Among 11 crystals with the rock-salt structure, we seek one whose bulk modulus is 52 GPa, to within 4 GPa. Runs in VASP with optB86b-vdW give the bulk modulus candidate by candidate.

Earlier calculations give the mean nearest-neighbour distance of each candidate:

```
candidate,mean nearest-neighbour distance (Å)
TaC,2.23
YN,2.44
NbGe,2.63
SnAs,2.89
YP,2.82
YAs,2.90
InN,2.34
SnSb,3.08
ZrGe,2.73
YBi,3.14
YSb,3.08
```

Earlier results for crystals with the rock-salt structure show a trend: as the mean nearest-neighbour distance grows, the bulk modulus mostly falls. This trend steers the choice of the next candidate.

The candidate SnAs goes first and gives 69 GPa.

The result exceeds the target. We move to a larger mean nearest-neighbour distance and pick YAs (2.90 Å), which gives 81 GPa.

Contrary to the guide, the result for YAs drifts from the target. The mean nearest-neighbour distance is only part of the picture. Since the value is too high, we choose SnSb, whose mean nearest-neighbour distance is larger at 3.08 Å. Its result is 55 GPa.

The value falls within the tolerance, which makes this the crystal the search looks for.